Which of these 10 crystals of space group Pmmn has a density of 9.59 g/cm³, within 0.20 g/cm³? I calculate the density one candidate at a time, with LDA in VASP.

I already have the mean atomic mass for each candidate. It is listed here:

| candidate | mean atomic mass (u) |
|---|---|
| CoRh | 80.92 |
| Ti2CN | 30.44 |
| ZrHfSe4 | 97.60 |
| ZrHfO4 | 55.62 |
| YScN2 | 40.47 |
| InBi | 161.90 |
| InSb | 118.29 |
| ZrNbO4 | 41.35 |
| ZrHfS4 | 66.33 |
| PdSi | 67.25 |

Earlier results for crystals of space group Pmmn show that those with a higher mean atomic mass mostly have a higher density. I use this to choose candidates.

First candidate: ZrNbO4. Result: 6.60 g/cm³. Too low a result was obtained, and the next candidate, ZrHfSe4, was picked for its higher mean atomic mass of 97.60 u. Its result is 7.16 g/cm³. Below target. The next choice is InBi, with a higher mean atomic mass of 161.90 u, giving 9.53 g/cm³. This crystal meets the target. Done after three runs.